## On the biaxial strain in the (0001) plane required for a prescribed band gap of Mg2AsCl (P3m1)

The aim is to identify the biaxial strain in the (0001) plane for which Mg2AsCl (P3m1) exhibits a band gap of 2.12 eV within 0.02 eV. The calculations employ HSE06@PBE as implemented in GPAW 26.7.0. The crystal structures entering these calculations had been optimized with PBEsol. The set of settings at which runs were possible comprises -2.4, -1.2, 0, +1.2 and +2.4 % and no others.

The search starts at 0 % and returns 2.01 eV.

The result falls short of the target. As the direction of the dependence is not yet known, a further run at +1.2 % is performed, yielding 2.08 eV.

A linear estimate based on the last two runs places the target near +1.9 %. The closest available setting is +2.4 %, which yields 2.13 eV.

This value lies within the tolerance, and the search therefore ends after three runs.